For Zn3Pb2P2O2 (I4/mmm), the question is which strain along [100] under uniaxial stress gives a volume per atom of 16.646 Å³, with a tolerance of 0.008 Å³. The runs use PBE+D3(BJ) in CP2K 2026.2. Calculations are available only at -3.6, -2.4, -1.2 and 0 %.

The first run, at 0 %, gives 16.700 Å³. So far the value is too high. It is known that stretching a crystal usually gives it more volume, and this points to -2.4 % as the next setting. The calculation there gives 16.597 Å³.

A straight line through the last two runs reaches the target at about -1.3 %. The nearest available setting is -1.2 %, which gives 16.648 Å³. This meets the target of 16.646 Å³ within the tolerance, which ends the search.